## Matching a target volume per atom in Ti4WC5 (R-3m) by varying the biaxial strain in the (10-10) plane

This search looks for the biaxial strain in the (10-10) plane that brings the volume per atom of Ti4WC5 (R-3m) to 10.628 Å³, with a tolerance of 0.030 Å³, using PBE calculations run in VASP. We were able to run the calculations at 0, +1, +2 and +3 %, and at no other settings.

A first calculation at 0 % gives a value of 10.229 Å³. Because stretching a crystal usually gives it more volume, a result that is too low tells us which side of the range to try next. We therefore choose +2 % and obtain 10.532 Å³.

A straight line through the last two runs reaches the target at about +2.6 %. The nearest available setting is +3 %, which gives 10.686 Å³. No setting among those available is within the tolerance. The results for the neighbouring settings +2 % and +3 % enclose the target of 10.628 Å³, and the nearer one is +3 % with 10.686 Å³. If the result varies linearly between them, the target corresponds to about +2.6 %.